### A target density among crystals of space group Imm2 that contain nitrogen

Which of 10 crystals of space group Imm2 that contain nitrogen has a density of 3.252 g/cm³, within 0.080 g/cm³? To answer this, candidates are calculated one after another with PBE+D3(BJ) in VASP. The candidates and their known mean atomic masses are listed in the table.

| candidate | mean atomic mass (u) |
|---|---|
| Ga4PN3 | 44.0 |
| AlB3As2N2 | 29.7 |
| InB7N8 | 18.9 |
| InB3As2N2 | 40.6 |
| Al3B5N8 | 15.4 |
| GaB3P2N2 | 24.0 |
| Sc3B5N8 | 18.8 |
| Ga4AsPN2 | 51.6 |
| B4PN3 | 14.5 |
| GaB3As2N2 | 35.0 |

Among crystals of space group Imm2 that contain nitrogen, a higher mean atomic mass has mostly come with a higher density in earlier results. The search used this to decide which candidate to try. The first calculation, for Ga4PN3, gives 5.365 g/cm³. Too high, so a crystal with a lower mean atomic mass is tried: B4PN3, at 14.5 u, which gives 2.322 g/cm³. A straight line through the last two results puts the target at a mean atomic mass of about 23.5 u. Of the remaining candidates, GaB3P2N2 comes nearest (24.0 u), and it gives 2.810 g/cm³. From a straight line through the last two results, the target should lie at a mean atomic mass of about 32.6 u. GaB3As2N2, at 35.0 u, is the nearest of those left and gives 3.759 g/cm³. The last two results give a linear estimate of about 29.1 u for the mean atomic mass. Among the candidates left, AlB3As2N2 is closest with 29.7 u, and its result is 3.300 g/cm³. This is within the tolerance, and the search ended after five runs with this crystal.